At which pressure does MgF2 (rutile) have a lattice parameter a of 4.55 Å, within 0.01 Å? To find out, we run PBEsol calculations in Quantum ESPRESSO 7.5 at several settings. Calculations are available only at 0, 2, 4 and 6 GPa, so the answer has to be chosen from among these settings.

Starting at 0 GPa, the result is 4.64 Å.

The result up to now is too high. It is known that pressure usually shortens the lattice parameters, so the setting should be changed in that sense, and we therefore try 4 GPa, obtaining 4.57 Å.

On a straight line through the last two points, the target lies at about 5.1 GPa. The closest setting we can use is 6 GPa, and there the result is 4.55 Å.

Since this lies within the tolerance of the target value, we stop here, having made three runs in total.